Matching a target density of states near the Fermi level within crystals that contain ruthenium

Aim: find which of 12 crystals that contain ruthenium has a density of states near the Fermi level of 0.728 states/eV per atom, within 0.030 states/eV per atom. The density of states near the Fermi level is calculated with SCAN in VASP, one candidate at a time. Before these calculations, the structures had been relaxed with r2SCAN. For every candidate, the mean atomic mass is known in advance. It is listed below.

```json
[
  {"candidate": "Hf2Ru3N5", "structure": "I4/mmm", "mean atomic mass (u)": 73},
  {"candidate": "Pt3Ru5", "structure": "P-6m2", "mean atomic mass (u)": 136},
  {"candidate": "TaCo3Ru3Mo", "structure": "P4mm", "mean atomic mass (u)": 95},
  {"candidate": "Ru2MoSi6", "structure": "I4/mmm", "mean atomic mass (u)": 52},
  {"candidate": "Al2RhRu", "structure": "Heusler", "mean atomic mass (u)": 64},
  {"candidate": "LiLaRu2O6", "structure": "P4/mmm", "mean atomic mass (u)": 44},
  {"candidate": "TiTaCo3Ru3", "structure": "P4mm", "mean atomic mass (u)": 89},
  {"candidate": "TaAlAgRu", "structure": "F-43m", "mean atomic mass (u)": 104},
  {"candidate": "NiRuSi4", "structure": "R-3m", "mean atomic mass (u)": 45},
  {"candidate": "Sc2FeRuO6", "structure": "C2/m", "mean atomic mass (u)": 34},
  {"candidate": "FeRuBi2O6", "structure": "C2/m", "mean atomic mass (u)": 67},
  {"candidate": "HfRuWC", "structure": "P-6m2", "mean atomic mass (u)": 119}
]
```

The choice uses a trend seen before in crystals that contain ruthenium. Crystals of this kind with a higher mean atomic mass mostly have a higher density of states near the Fermi level.

Start with NiRuSi4. The run gives 0.334 states/eV per atom. The last result is too low, so the search moves to a higher mean atomic mass. TaCo3Ru3Mo (95 u) gives 0.732 states/eV per atom. It meets the target of 0.728 states/eV per atom within the tolerance. The search stops after two runs.